For GaInP2 (P3m1), the biaxial strain in the (0001) plane was sought at which the band gap equals 1.087 eV to within 0.010 eV, using GPAW with GLLB-SC. The crystal structures used here had previously been relaxed with PBE. Runs can be carried out at -1.6, -0.8, 0, +0.8 and +1.6 % and at no other settings.

An initial calculation at 0 % resulted in 1.162 eV.

Being above the target, this value calls for a second run to show which way to go. At -0.8 %, 1.234 eV was obtained.

Joining the last two results by a straight line puts the target at roughly +0.83 %. At +0.8 %, the nearest available setting, the result was 1.082 eV.

This is within the tolerance of the target, and the search was ended after three runs.